For Ru6SiGe2 (P-6), the biaxial strain in the (0001) plane is sought at which the volume per atom equals 13.76 Å³ to within 0.02 Å³. The runs were made in GPAW 26.7.0 with PBEsol. The choice of setting is confined to -1, -0.5, 0, +0.5 and +1 %, as runs cannot be performed anywhere else.

A first run was made at 0 %, giving 13.85 Å³.

The value obtained so far is too high. Since stretching a crystal usually gives it more volume, the next run is made with -0.5 %, which gives 13.77 Å³. The value is accepted, since it falls within the tolerance of the target. The search ends after two runs.